**Finding the share of S replaced by Se at which CdS (rock salt) reaches a target Debye temperature**

The question: at which share of S replaced by Se does the Debye temperature of CdS (rock salt) reach 249.48 K, within 3.00 K? We answer it with PBE calculations in VASP. Runs are possible only at 0, 25, 50, 75 and 100 %.

First run: 50 %. Result: 262.36 K. The result lies above the target. To see which way to move, we run at 0 %. The value there is 291.06 K. The linear estimate from the last two runs is about 72 %. We take 75 %, the closest available setting. The result is 248.39 K. The result lies within the tolerance, so the search is over.